**Selecting from crystals with the fcc structure by elastic constant C44**

Sought among 13 crystals with the fcc structure: an elastic constant C44 of 42.1 GPa, within 10.0 GPa. Candidates are calculated one at a time with LDA in VASP.

Earlier calculations give the mean nearest-neighbour distance of each candidate:

| candidate | mean nearest-neighbour distance (Å) |
|---|---|
| Tc | 2.70 |
| Pb | 3.46 |
| Mn | 2.43 |
| Li | 3.01 |
| Mg | 3.14 |
| Sc | 3.16 |
| Au | 2.87 |
| Fe | 2.39 |
| Ir | 2.70 |
| Cu | 2.49 |
| Ti | 2.83 |
| Rh | 2.66 |
| Sn | 3.32 |

Among crystals with the fcc structure, those with a larger mean nearest-neighbour distance have mostly had a lower elastic constant C44 in earlier results, which guides the search. Rh first. Its elastic constant C44 comes out as 224.9 GPa. Above the target, so a larger mean nearest-neighbour distance is tried next. Sn, at 3.32 Å, gives 17.8 GPa. The last two results, joined linearly, point to a mean nearest-neighbour distance of about 3.24 Å. Of those left, Sc is closest (3.16 Å). Result 40.7 GPa. Close enough to 42.1 GPa, so this is the crystal sought.